# Screening of crystals that contain arsenic for a chosen minimum direct gap

Among 12 crystals that contain arsenic, one with a minimum direct gap of 1.1 eV to within 0.1 eV was sought. Candidates were calculated one at a time with HSE06@PBE in GPAW. For every crystal, the structure entering these calculations had first been relaxed with PBEsol. The mean atomic mass is already known for every candidate and is listed below.

```
candidate     structure  mean atomic mass (u)
Al5InAs6           P31m                  58.3
LiAsO3             R-3c                  26.0
Ga4AsP3              Cm                  55.8
Li16Ta2As8O         R-3                  40.3
Ga4SbAs2P3           Cm                  64.3
Al4SbAs3             Cm                  56.8
GaIn2As2P            Cm                  80.0
Sr2AsI             R-3m                  94.3
Ca2AsCl            R-3m                  47.6
NaSr2AsI2         P-6m2                  87.8
Al4As3P           I-42m                  45.5
YAl2Ga2InAs6         Cm                  70.6
```

Since, for crystals that contain arsenic, a higher mean atomic mass has mostly been found together with a smaller minimum direct gap, this trend served as a guide for the choice.

Calculation starts with Al4As3P, which gives 2.1 eV.

The value lies above the target. The search therefore moves to YAl2Ga2InAs6, whose mean atomic mass of 70.6 u is higher, and obtains 1.3 eV.

From a straight line through the two most recent results, the target corresponds to a mean atomic mass of roughly 76.9 u. The nearest remaining candidate, GaIn2As2P (80.0 u), gives 0.8 eV.

No crystal meeting the criterion was found. Taken together, the computed results and the search rule place the required mean atomic mass between 70.6 u and 80.0 u, and none of the candidates not yet computed lies in this window. The nearest value obtained was 1.3 eV, for YAl2Ga2InAs6.